Searching crystals of space group Cm for a crystal with a target maximum zone-centre phonon frequency without LO shift

Among 13 crystals of space group Cm, I searched for one whose maximum zone-centre phonon frequency without LO shift is 382.9 cm⁻¹ to within 20.0 cm⁻¹. Each candidate was calculated separately with PET-OMAD-S in UPET. For each candidate, the mean nearest-neighbour distance from earlier calculations is as follows.

```
candidate    mean nearest-neighbour distance (Å)
In2Ag2Sn                                   2.920
Al4AsP3                                    2.376
Zn2Cd2TeSe3                                2.533
In2Ag2Sb                                   2.910
Al2Ga3Sb4As                                2.577
Al2In3SbN4                                 2.069
W2GeSn3                                    2.766
Al2PN                                      2.031
SiGe11                                     2.435
Si4SnC5                                    1.906
Zn3Cd5Te8                                  2.701
ZnAlRe2Mo2                                 2.624
CdPbSe2                                    2.872
```

Earlier results for crystals of space group Cm link the two properties: a larger mean nearest-neighbour distance mostly means a lower maximum zone-centre phonon frequency without LO shift. I pick the candidate accordingly.

1. I began with Si4SnC5, whose maximum zone-centre phonon frequency without LO shift I calculated as 845.8 cm⁻¹.
2. The result is above the target. Next came ZnAlRe2Mo2, with a larger mean nearest-neighbour distance of 2.624 Å, which gave 350.2 cm⁻¹.
3. A straight line through the last two results puts the target at a mean nearest-neighbour distance of about 2.577 Å. Of the remaining candidates, Al2Ga3Sb4As comes nearest (2.577 Å), and it gave 329.2 cm⁻¹.
4. Contrary to the rule of thumb, Al2Ga3Sb4As lies further from the target. The mean nearest-neighbour distance is evidently not all that counts, and I went on with further candidates. Since the value falls short of the target, I took Zn2Cd2TeSe3, whose mean nearest-neighbour distance is smaller at 2.533 Å. The result was 194.9 cm⁻¹.
5. Against the rule of thumb, Zn2Cd2TeSe3 moved away from the target. Since the mean nearest-neighbour distance does not decide everything, I carried on. Since the value falls short of the target, I took Al4AsP3, whose mean nearest-neighbour distance is smaller at 2.376 Å. The result was 428.0 cm⁻¹.
6. The two latest results, joined by a straight line, point to a mean nearest-neighbour distance of roughly 2.406 Å. I chose SiGe11, whose mean nearest-neighbour distance of 2.435 Å is closest, and got 373.7 cm⁻¹.

That matches the target of 382.9 cm⁻¹ within the tolerance, so this is the crystal I was after.